We want the strain along [0001] under uniaxial stress at which FeCo2Si6 (P-3m1) has a volume per atom of 12.878 Å³, give or take 0.010 Å³, and find it with PET-OMat-S in UPET 0.3.1. Only the settings -2, -1, 0, +1 and +2 % are available for runs.

The first run, at 0 %, gives 12.934 Å³. As stretching a crystal usually gives it more volume, and the result so far is too high, -1 % is tried next. It yields 12.876 Å³. That is within the tolerance, and the search is complete.